Which of 15 crystals with the Heusler structure has a maximum zone-centre phonon frequency without LO shift of 196.2 cm⁻¹, within 7.0 cm⁻¹? The maximum zone-centre phonon frequency without LO shift is calculated for one candidate at a time. The calculations use SevenNet-0 in SevenNet.

The mean atomic mass is already available for all candidates. The table gives it.

\begin{tabular}{lr}
\hline
candidate & mean atomic mass (u) \\
\hline
HfNi2Sb & 104.41 \\
TiTaRu2 & 107.74 \\
AlFeCo2 & 50.17 \\
ZnFeCo2 & 59.77 \\
MgFeCo2 & 49.50 \\
VAlFe2 & 47.40 \\
CoNi2Rh & 69.81 \\
VCo2Ge & 60.36 \\
Mn2FeIr & 89.49 \\
TaNbW2 & 160.38 \\
BeGaPt2 & 117.22 \\
BeAgPt2 & 126.76 \\
HfVFe2 & 85.28 \\
GaPt2W & 160.93 \\
Ni2CuSn & 74.91 \\
\hline
\end{tabular}

For crystals with the Heusler structure, earlier results link two properties. When the mean atomic mass is higher, the maximum zone-centre phonon frequency without LO shift is mostly lower. The search follows this trend.

1. The first candidate is HfNi2Sb. Its maximum zone-centre phonon frequency without LO shift comes out at 147.1 cm⁻¹.
2. This lies below the target. A lower mean atomic mass should help. Ni2CuSn is taken next, with a mean atomic mass of 74.91 u. The result is 184.1 cm⁻¹.
3. The last two results define a straight line. That line meets the target at a mean atomic mass near 65.26 u. So CoNi2Rh is next, at 69.81 u. It yields 237.3 cm⁻¹.

In all, three runs were made. None of them gave the wanted crystal. By the rule that guided the search, its mean atomic mass should be between 69.81 u and 74.91 u. No untried candidate has a mean atomic mass in that range. The closest value, 184.1 cm⁻¹, was found for Ni2CuSn.